**Crystals of space group P-42m screened by maximum zone-centre phonon frequency without LO shift**

Which of 12 crystals of space group P-42m has a maximum zone-centre phonon frequency without LO shift of 673 cm⁻¹, within 20 cm⁻¹? Candidates are calculated one by one with MACE-MPA-0 in MACE. The mean nearest-neighbour distance of every candidate is known from earlier calculations and listed below.

```
candidate   mean nearest-neighbour distance (Å)
CaBe6CdS8                                  2.22
Zr3HfO8                                    2.07
LiInO                                      2.00
AlGaB2N4                                   1.71
Sc2Ga5InN8                                 2.01
Mg7MnAs4                                   2.64
Si6SnC                                     2.15
Al5Ga3Au4                                  2.63
AlGaB2As4                                  2.24
AlGaB2P4                                   2.11
Si6SnPb                                    2.46
Si14GeC                                    2.25
```

In earlier results on crystals of space group P-42m, mean nearest-neighbour distances and maximum zone-centre phonon frequencies without LO shift mostly move in opposite directions: a larger mean nearest-neighbour distance, a lower maximum zone-centre phonon frequency without LO shift. That guides the choice.

1. The first candidate is CaBe6CdS8. Its maximum zone-centre phonon frequency without LO shift comes out as 557 cm⁻¹.
2. Below target, so Zr3HfO8 is chosen for its smaller mean nearest-neighbour distance of 2.07 Å. It yields 684 cm⁻¹.

Done in two runs: this crystal is the one that was looked for.